**Exercise: choosing among crystals of three elements by volume per atom**

Exercise: which of 8 crystals of three elements has a volume per atom of 24.8 Å³, within 0.4 Å³? The volume per atom is calculated with PBE+D3 in CP2K, one candidate at a time.

The mean atomic mass of each candidate is already known:

| candidate | mean atomic mass (u) |
|---|---|
| In2BP3 (I-4m2) | 55.56 |
| Sr3SnO (Pm-3m) | 79.51 |
| GaIn2Sb3 (I-4m2) | 110.77 |
| GaAlSb2 (P4/mmm) | 85.06 |
| Ca2CdGe (Fmmm) | 66.30 |
| HgCdTe2 (P3m1) | 142.05 |
| BiSBr (Pnma) | 106.98 |
| BiSbSe3 (R3m) | 113.53 |

Earlier results for crystals of three elements show mean atomic mass and volume per atom mostly rising together: a higher mean atomic mass, a larger volume per atom. The next candidate is chosen accordingly.

1. Candidate 1 is In2BP3, which gives 20.5 Å³.
2. The result is below the target, so we move to a higher mean atomic mass and take Sr3SnO, at 79.51 u. Result: 27.4 Å³.
3. The last two results, on a straight line, meet the target at a mean atomic mass of about 70.49 u. Nearest among those left: Ca2CdGe, 66.30 u, giving 24.8 Å³.

The search ends here: this crystal is the one sought, after three runs.